# Finding the biaxial strain in the (010) plane at which Al2In2Bi3P (Pmm2) reaches a target volume per atom

Calculations at the MACE-MPA-0 level in MACE 0.3.16 were used to locate the biaxial strain in the (010) plane at which Al2In2Bi3P (Pmm2) attains a volume per atom of 32.66 Å³, to within 0.07 Å³. Runs can be carried out only at -2.4, -1.2, 0, +1.2 and +2.4 %, with no intermediate settings.

At 0 %, the initial run returns 32.35 Å³.

So far the value is too low. It is known that stretching a crystal usually gives it more volume, and the search therefore continues with +1.2 %, for which we obtain 32.70 Å³.

Since this is within the tolerance, the search is complete after two runs.

An exact value of 32.66 Å³ would correspond, by interpolation, to about +1.06 %.